The aim is a volume per atom of 21.57 Å³ (tolerance 0.02 Å³) for Zn3BiP (Pmm2), to be reached by varying the biaxial strain in the (001) plane. Calculations use PBEsol in GPAW 26.7.0. The accessible settings are restricted to 0, +0.8, +1.6 and +2.4 %.

A first calculation at 0 % returns 21.46 Å³. +1.6 % is chosen next because the value is too low and stretching a crystal usually gives it more volume. This run gives 21.67 Å³. Linear estimation from the two latest runs gives about +0.84 %. The nearest available setting is +0.8 %, which returns 21.57 Å³. The run at +0.8 % gives 21.57 Å³, which meets the target of 21.57 Å³ after three runs.